For Cs2GeSnBr3Cl3 (Pmmm), the question is what biaxial strain in the (001) plane gives a density of 4.00 g/cm³, within 0.02 g/cm³. Runs at different settings were calculated in UPET with PET-OMAD-S+D3(BJ). Calculations can only be carried out at the following settings: -3, -1.5, 0, +1.5 and +3 %.

Starting at +1.5 %, the calculated value is 4.09 g/cm³.
Because stretching a crystal usually lowers its density, and the value at this point is too high, it makes sense to move to +3 %. This run gave 3.99 g/cm³.
Since this lies within the tolerance, no further runs are needed.